This search goes through 8 crystals of space group R-3m to find one with a longitudinal speed of sound of 6.65 km/s within 0.10 km/s. The calculations use vdW-DF-cx in SIESTA, one crystal at a time.

Previous calculations have established the mean nearest-neighbour distance of each candidate. These values are collected here.

```
candidate  mean nearest-neighbour distance (Å)
ScInN2                                   2.274
K5ICl4                                   3.204
Ba2CuO2F                                 2.241
CaZnTe2                                  2.977
Pb2SeS                                   3.014
HgPbTe2                                  3.095
Sn2SeS                                   2.945
CuScO2                                   1.908
```

For crystals of space group R-3m, previous results indicate that the longitudinal speed of sound is mostly lower where the mean nearest-neighbour distance is larger. This trend is used to choose candidates.

The first candidate is CaZnTe2, and its longitudinal speed of sound comes out as 3.84 km/s. That is below the target, so we choose Ba2CuO2F, whose mean nearest-neighbour distance of 2.241 Å is smaller. It gives 3.57 km/s. The step to Ba2CuO2F increased the distance to the target. Clearly the mean nearest-neighbour distance does not account for everything, so we continue. To bring the value up, we go to a smaller mean nearest-neighbour distance. The candidate CuScO2, at 1.908 Å, gives 6.70 km/s. This crystal therefore meets the requirement, which completes the search.